**Search over the share of Ga replaced by In for a target Debye temperature of GaSb (zinc blende)**

The question addressed here was at which share of Ga replaced by In the Debye temperature of GaSb (zinc blende) would equal 229.10 K to within 3.00 K. It was answered with PBEsol calculations in VASP 6.6.1. The grid of settings comprised 0, 25, 50, 75 and 100 % only.

A first calculation was made at 0 % and gave 248.08 K.

The starting run was made at the end of the available range, and its value was too high. Only settings on one side were left, and 25 % was tried next. It gave 228.24 K.

With this result inside the tolerance, the search ended.